Among 15 crystals of 5 elements, the search is for one with a band gap of 3.414 eV within 0.100 eV, using PBE calculations in VASP, one candidate at a time.

For each candidate, the formation energy is already known from earlier calculations:

```
candidate       structure  formation energy (eV/atom)
AlGaInSbAs2        Pmn2_1                     -0.2392
BaSrZn2N2F2          P4mm                     -1.4996
Al4Ga4SiGe3O20         P1                     -2.2440
BaLiPrTeO6          F-43m                     -2.2143
Pd2Pt2Te2SeS         P3m1                     -0.1906
MgZn3Ge2Sn2N8          P1                     -0.1508
Cs2GaTlCl3F3          R3m                     -1.7419
BaSrZrHfO6          F-43m                     -3.3279
Si2GeSn2CN8            Pm                      0.0176
YScAlInO6              R3                     -2.7942
Co2Ni4PtIrSi8          Pm                     -0.5622
Si3GeSnPbN8            Pm                     -0.1801
Mg2CdPI2Cl         P4/mmm                     -0.7132
SrZrTiPbO6             Pm                     -2.8133
HfTiInCuO6             R3                     -2.3230
```

In earlier results for crystals of 5 elements, the band gap is mostly smaller where the formation energy is higher. This is used to choose the next candidate.

The search opens with AlGaInSbAs2, which gives 0.000 eV. Too low. Next comes BaSrZrHfO6, whose formation energy is lower, at -3.3279 eV/atom, and its result is 3.401 eV. Its value matches the target of 3.414 eV within the tolerance, so the search ends here.